## Which strain along [100] under uniaxial stress puts the band gap of WMoO6 (Cmm2) where we want it

To find the strain along [100] under uniaxial stress that brings the band gap of WMoO6 (Cmm2) to 1.26 eV (within 0.02 eV), I ran a series of PBE calculations with VASP. The settings available are -1, 0, +1 and +2 %. No other values can be run.

A first calculation at 0 % comes out at 1.16 eV.

This falls short of the target. To find out which way to move, the next run is at +1 %, and it comes out at 1.27 eV.

That is within the tolerance, so the search stops here.

For exactly 1.26 eV, interpolation between the runs gives about +0.91 %.